Screening crystals of four elements for a crystal with a given formation energy

This section identifies a crystal among 15 crystals of four elements whose formation energy equals −0.56 eV/atom within 0.08 eV/atom. Each candidate is calculated in turn with HSE06 in VASP.

For each candidate, the mean nearest-neighbour distance is known from earlier calculations, as the following table shows.

```
candidate    structure  mean nearest-neighbour distance (Å)
Au2HgSiSe4       I-42m                                 2.43
YMgNO           P4/mmm                                 2.25
GaHgSbS            R3m                                 2.48
AgPbAsS3        P2_1/c                                 2.40
Mg3BeGe4P8          C2                                 2.33
Al4SeC2S           I-4                                 2.08
Li2AlGaTe4          Pc                                 2.66
ZnAlPSe            R3m                                 2.38
MgGeSbAs    I2_12_12_1                                 2.55
Cu2ZnSnSe4         I-4                                 2.46
AlCd2CuSe4         I-4                                 2.47
Ga2Au2TeS3          C2                                 2.37
Ba2BiAsO6        Fm-3m                                 2.12
V2GaInO8           P-1                                 1.79
AlCd2AgS4        I-42m                                 2.37
```

For crystals of four elements, a larger mean nearest-neighbour distance mostly goes with a higher formation energy in earlier results. We use this trend to choose the next candidate.

1. The first candidate is MgGeSbAs, whose formation energy comes out at −0.22 eV/atom.
2. A smaller mean nearest-neighbour distance should lower the result, so we calculate Cu2ZnSnSe4, with 2.46 Å, and find −0.53 eV/atom.

With this result inside the tolerance, the search identifies this crystal and concludes after two runs.